Band gap of InAs (wurtzite) as a function of share of In replaced by Al

For InAs (wurtzite), we look for the share of In replaced by Al at which the band gap equals 0.977 eV within a tolerance of 0.080 eV. The answer is found by running LDA calculations in GPAW 26.7.0 at several settings. The calculations start from crystal structures that had previously been relaxed with PBEsol. Runs can be carried out at 0, 33.3, 66.7, 83.3 and 100 % and at no other settings.

A first calculation at 0 % returns 0.000 eV. The search began at one end of the settings, where the result turned out too low. Only one direction was left open after that, and the following run, at 33.3 %, gave 0.250 eV. Since the last change helped but did not go far enough, the next calculation is placed at 66.7 %, beyond the previous setting. It gives 1.010 eV. As this lies within the tolerance of the target, the search ended at this point. By interpolation between the calculated points, the value would be exactly 0.977 eV at about 65.2 %.